Among 11 aluminium-doped crystals, we look for one with a maximum gap near the Fermi level of 0.436 eV within 0.070 eV. The maximum gap near the Fermi level is calculated for one candidate at a time with rev-vdW-DF2 in VASP.

We list the distance to the site's neighbours of the candidates in the table below. The values are taken from earlier calculations.

| candidate | crystal structure | defect | mean distance to neighbours (Å) |
|---|---|---|---|
| BN | P-6m2 | Al-doped, cell of 36 atoms | 1.7542 |
| Ga3InSe3S | P3m1 | Al-doped, cell of 32 atoms | 2.4346 |
| GeBi2Te4 | R-3m | Al-doped, cell of 28 atoms | 2.9382 |
| HfSnS4 | P-3m1 | Al-doped, cell of 24 atoms | 2.4646 |
| Ge2SeS | Pmn2_1 | Al-doped, cell of 32 atoms | 2.3003 |
| MgSnO3 | R3m | Al-doped, +2% biaxial strain in the (0001) plane, cell of 35 atoms | 2.0444 |
| ZnCdH4O4 | P2/m | Al-doped, cell of 40 atoms | 1.9438 |
| Sn2SeS3 | P3m1 | Al-doped, cell of 24 atoms | 2.4846 |
| WMoS4 | P-6m2 | Al-doped, +1.6% biaxial strain in the (0001) plane, cell of 24 atoms | 2.4140 |
| ZrSnSe3S | P3m1 | Al-doped, cell of 24 atoms | 2.5976 |
| SiC | P-6m2 | Al-doped, cell of 36 atoms | 1.8811 |

Earlier results for aluminium-doped crystals show that those with a larger distance to the site's neighbours mostly have a smaller maximum gap near the Fermi level. This guides the choice among the candidates.

For Al-doped SiC, the first candidate, the maximum gap near the Fermi level is 1.314 eV. This result is too high, so the next candidate should have a larger distance to the site's neighbours. It is Al-doped Ge2SeS, with a distance to the site's neighbours of 2.3003 Å, and gives 0.648 eV. A linear estimate from the last two results places the target near a distance to the site's neighbours of 2.4337 Å. The closest remaining candidate is Al-doped Ga3InSe3S, at 2.4346 Å, which gives 0.537 eV. Drawing a straight line through the last two results gives a distance to the site's neighbours near 2.5568 Å. Al-doped ZrSnSe3S, with a distance to the site's neighbours of 2.5976 Å, is the nearest candidate left and yields 0.207 eV. From a straight line through the last two results, the target lies at a distance to the site's neighbours of about 2.4845 Å. The next candidate is Al-doped Sn2SeS3, with 2.4846 Å. Its result is 0.425 eV. This crystal meets the target within the tolerance. The search is complete.